Which of 11 crystals that contain cadmium has a band gap of 5.420 eV, within 0.100 eV? The band gap is calculated for one candidate at a time with HSE06@PBE in GPAW 26.7.0. The crystal structures were relaxed with LDA before these calculations. Below, each candidate appears with its known mean atomic mass.

```
candidate    structure  mean atomic mass (u)
Al4Cd2Se3S5         Cm                    52
Mg2CdO3          P-3m1                    35
Zn5CdO6             Cm                    45
Cd3PbSe4            Cm                   108
Zn3BeCd4Te8         Pm                   105
Mg3Cd4HgTe8         Pm                   109
Al2CdS4            I-4                    42
Mg4CdHgO6         P2/m                    42
Cs2CdSe2O6        R-3m                    57
Zn2CdTe3          P3m1                   104
Na2CdSe2O6        R-3m                    37
```

Guiding the choice is a trend seen in earlier results for crystals that contain cadmium: a higher mean atomic mass mostly goes with a smaller band gap. The first candidate is Mg3Cd4HgTe8, with a band gap of 1.737 eV. With the value below the target, Na2CdSe2O6 is tried next for its lower mean atomic mass of 37 u. The result is 5.400 eV. The target of 5.420 eV is met within the tolerance by this crystal, and no further candidates are needed.